Problem: find the pressure at which the volume per atom of Rh2Ge (Pnma) reaches 13.94 Å³ within 0.07 Å³. The volume per atom is calculated with r2SCAN in the unnamed plane-wave code. Runs can be performed at 0, 3, 7, 15 and 30 GPa, and at no other setting.

Starting at 7 GPa, the result is 13.50 Å³. It is known that pressure lowers the volume per atom. With the present value too low, the next run uses 3 GPa and gives 13.72 Å³. A straight line through the last two runs reaches the target at about -1.0 GPa. The nearest available setting is 0 GPa, which gives 13.91 Å³. The deviation from 13.94 Å³ is within the tolerance. The search is complete after three runs.